### Adjustment of thickness of a film with (11-20) faces to reach a chosen surface energy for AlAs (wurtzite)

At which thickness of a film with (11-20) faces the surface energy of AlAs (wurtzite) reaches 0.737 J/m², within 0.002 J/m², is determined below by a series of PBEsol calculations in VASP. The available runs are restricted to the settings 4, 8, 12 and 16 Å.

Starting at 4 Å, the calculation returns 0.657 J/m². Because the initial run was made at the extreme setting and its value was too low, the search could continue in one direction only. At 8 Å the value is 0.728 J/m². The last change went the right way but fell short, so the next run is made further on, at 12 Å. It gives 0.737 J/m². This meets the target within the tolerance, and the search is concluded.

The following table summarises every run in the order in which it was carried out.

| thickness (Å) | surface energy (J/m²) |
|---|---|
| 4 | 0.657 |
| 8 | 0.728 |
| 12 | 0.737 |